Which of 10 crystals of space group P-6m2 that contain sulfur has a density of 4.5 g/cm³, within 0.1 g/cm³? I calculate the density with PBE+D3(BJ) in VASP, one candidate at a time.

The table below gives the mean atomic mass of each candidate, which is known in advance.

| candidate | mean atomic mass (u) |
|---|---|
| VMoS4 | 46 |
| TiSeS | 53 |
| NbMoS4 | 53 |
| NbReMo2S8 | 61 |
| ZrTiS4 | 45 |
| TaMoS4 | 68 |
| CdPbS2 | 96 |
| SnSeS | 77 |
| PtMoS4 | 70 |
| TaMoTe2S2 | 99 |

I choose the next candidate using a trend from earlier results: in crystals of space group P-6m2 that contain sulfur, a higher mean atomic mass mostly comes with a higher density.

First I calculate NbReMo2S8, which gives 5.7 g/cm³. Since the value is too high, I choose a crystal with a lower mean atomic mass, namely ZrTiS4 at 45 u. Its result is 3.7 g/cm³. To bring the value up, I go to a crystal with a higher mean atomic mass: TiSeS (53 u). It gives 4.5 g/cm³. This candidate is the one I wanted, found after three runs.